For Hf4Si2GeSnO16 (P-4m2), we vary the strain along [001] under uniaxial stress until the band gap matches 3.698 eV to within 0.020 eV, calculated with PBE in CP2K 2026.2. The structures used here were obtained from an earlier relaxation with PBEsol. No setting other than -1.6, -0.8, 0, +0.8 and +1.6 % can be sampled.

At 0 %, the initial calculation yields 3.810 eV.

With the result above the target and only one point available, a run at -1.6 % tests the direction. It returns 3.952 eV.

A straight line through the last two runs reaches the target at about +1.26 %. The nearest available setting, +1.6 %, gives 3.648 eV.

From a straight line through the last two runs, the target lies near +1.07 %. Running at the nearest setting, +0.8 %, yields 3.731 eV.

The target of 3.698 eV lies between the results for the neighbouring settings +0.8 % and +1.6 %, but neither is within the tolerance. The closest is +0.8 %, with 3.731 eV. Linear interpolation between the two places the target at about +1.12 %.

The complete sequence of runs is given in the table below.

| strain (%) | band gap (eV) |
|---|---|
| 0 | 3.810 |
| -1.6 | 3.952 |
| 1.6 | 3.648 |
| 0.8 | 3.731 |